## Finding the pressure at which WMo3Te8 (Imm2) has the required lattice parameter b

For WMo3Te8 (Imm2), the pressure that gives a lattice parameter b of 27.5971 Å, within 0.0900 Å, is sought here with optB88-vdW in CP2K 2026.2. The accessible settings are limited to 0, 1.5, 3, 4.5 and 6 GPa, and no intermediate values can be run.

The search starts at 0 GPa, which gives 28.7702 Å. Because pressure usually shortens the lattice parameters, a value that is too high indicates which side to search next. The choice is 3 GPa, giving 27.6346 Å. That result lies within the tolerance, so the search stops here after two runs.